# Finding the biaxial strain in the (0001) plane that gives AlGa3O6 (R3) the desired density

The aim here is to find the biaxial strain in the (0001) plane at which the density of AlGa3O6 (R3) reaches 5.77 g/cm³ within 0.01 g/cm³, using r2SCAN calculations in the unnamed code. Runs are available at -0.8, 0, +0.8 and +1.6 % and at no other settings, which means the setting in question can only be one of these.

Starting at 0 %, the calculation gives 5.90 g/cm³. It is known that stretching a crystal usually lowers its density. With the current value too high, this pointed the search toward +0.8 %, and the run there gave 5.84 g/cm³. A straight line through the last two runs reaches the target at about +1.73 %, so the nearest available setting, +1.6 %, is taken next and gives 5.77 g/cm³. Since the value is within the tolerance, the search ends at this run, having used three runs in total.

Taken together, the runs described above are summarized below in the order of their execution.

| strain (%) | density (g/cm³) |
|---|---|
| 0 | 5.90 |
| 0.8 | 5.84 |
| 1.6 | 5.77 |